### Cu3AuSn4 (C2/m): which biaxial strain in the (001) plane gave the volume per atom we were after

We used the chgnet package with CHGNet 0.3.0 to work out which biaxial strain in the (001) plane gave Cu3AuSn4 (C2/m) a volume per atom of 20.42 Å³, allowing 0.01 Å³ either way. Only the settings -0.8, 0, +0.8 and +1.6 % are admissible for the calculations.

The first run, at +1.6 %, gave 20.57 Å³.

At this point the value was too high. We knew that stretching a crystal usually gives it more volume, so we moved to +0.8 %, which gave 20.50 Å³.

We drew a straight line through the last two points, which hit the target near −0.11 %. We ran at 0 %, the closest setting we had, and got 20.43 Å³.

That landed within the tolerance, which ended the search.